Picking one of the crystals that contain indium by its formation energy

The task is to pick out, from 13 crystals that contain indium, a crystal whose formation energy is -1.537 eV/atom within 0.070 eV/atom. Each candidate is calculated in turn with PBEsol, using VASP 6.6.1.

For reference, these are the volumes per atom of the candidates, known from earlier calculations:

| candidate | structure | volume per atom (Å³) |
|---|---|---|
| TiIn3 | Imm2 | 21.05 |
| GaInTe2H2 | Pmm2 | 18.90 |
| Sc3In5N8 | Cmm2 | 15.00 |
| Mg2GaIn2Hg | Pm | 21.78 |
| Al7InSb2As2P4 | Cm | 23.71 |
| In3AgP2Se2 | P-4m2 | 26.34 |
| ScInSi2O7 | C2 | 11.80 |
| InNi2AsO6 | R3 | 10.25 |
| InCuAgSn | Pmn2_1 | 19.86 |
| AlIn2RuO6 | R-3 | 10.67 |
| In3Ag3Sn2 | Pm | 22.83 |
| GaIn3Se4 | Cmmm | 23.62 |
| GaInO2 | R-3m | 12.68 |

Among crystals that contain indium, a larger volume per atom has mostly gone with a higher formation energy in earlier results. That helped decide which candidate to try.

1. The first candidate was In3Ag3Sn2, with a formation energy of 0.006 eV/atom.
2. The value is too high, so the next choice was GaInO2, whose volume per atom is smaller at 12.68 Å³. It came out at -1.535 eV/atom.

That matches the target of -1.537 eV/atom within the tolerance, so this is the crystal I was looking for. It took two runs to find it.